Finding the strain along [001] under uniaxial stress that gives LiZnFe2As2 (P4mm) the wanted mean nearest-neighbour distance

Here we search for the strain along [001] under uniaxial stress that gives LiZnFe2As2 (P4mm) a mean nearest-neighbour distance of 2.4271 Å, within 0.0020 Å. Each run is a calculation with MACE-MPA-0 in MACE. We can only run the calculations at the following settings: -1, 0, +1 and +2 %. Values in between are not available.

The calculation at +2 % comes first and gives 2.4579 Å. The value so far is too high. Since stretching a crystal usually moves its atoms apart, the next run uses +1 %, and it gives 2.4474 Å. Following a straight line through the last two runs, the target should be at about −0.9 %. So we try −1 %, the nearest available setting, and get 2.4275 Å. Good, that lies within the tolerance of the target value. The search ends here.

To sum up, this table shows each run we made, in the same order as in the text.

<table>
<tr><th>strain (%)</th><th>mean nearest-neighbour distance (Å)</th></tr>
<tr><td>2</td><td>2.4579</td></tr>
<tr><td>1</td><td>2.4474</td></tr>
<tr><td>−1</td><td>2.4275</td></tr>
</table>